Reaching a chosen volume per atom in HfTaMoC3 (P-3m1) by adjusting pressure

At which pressure does the volume per atom of HfTaMoC3 (P-3m1) reach 11.12 Å³, within 0.03 Å³? To answer this, calculations with MACE-MPA-0 in MACE are run at several settings. The calculations, however, can only be carried out at 0, 5, 10, 15 and 20 GPa, and at no other settings.

At 0 GPa, the initial run gives a value of 11.42 Å³. The result up to this point is too high. It is known that pressure lowers the volume per atom, so the setting has to be shifted accordingly, and with 5 GPa the calculation gives 11.25 Å³. The linear estimate based on the two most recent runs is about 8.8 GPa. Since 10 GPa is the nearest setting available, we calculate there and find 11.10 Å³. The result is close enough to the target value of 11.12 Å³ to fall within the tolerance, and the search is complete after three runs.